Screening crystals of space group Pmm2 for a specified Young's modulus

Calculations with PET-MAD-S 1.6 in UPET were used to find, among 10 crystals of space group Pmm2, one whose Young's modulus is 66.1 GPa, within 6.0 GPa. One candidate was calculated at a time. Listed below is the mean nearest-neighbour distance of each candidate, taken from earlier calculations.

| candidate | mean nearest-neighbour distance (Å) |
|---|---|
| Zr3Nb3Ga2 | 2.7133 |
| Hg4SeS3 | 2.5824 |
| ZrHfTi2N4 | 2.1850 |
| InCuAg5Sn | 2.8796 |
| AlGaAsN | 2.0955 |
| AlGaSbN | 2.1322 |
| BaCaCd2Si2 | 2.8556 |
| Mg3CdTe3S | 2.6483 |
| AlGaPN | 2.0660 |
| TiV2MoSi8 | 2.4647 |

Among crystals of space group Pmm2, earlier results indicate that the Young's modulus is mostly lower where the mean nearest-neighbour distance is larger. This served as a guide in the search.

1. The search was started with TiV2MoSi8, which gave 200.4 GPa.
2. Too high a result was obtained, and the next candidate, BaCaCd2Si2, was picked for its larger mean nearest-neighbour distance of 2.8556 Å. Its result is 63.8 GPa.

The tolerance is met, so this is the crystal that was being looked for.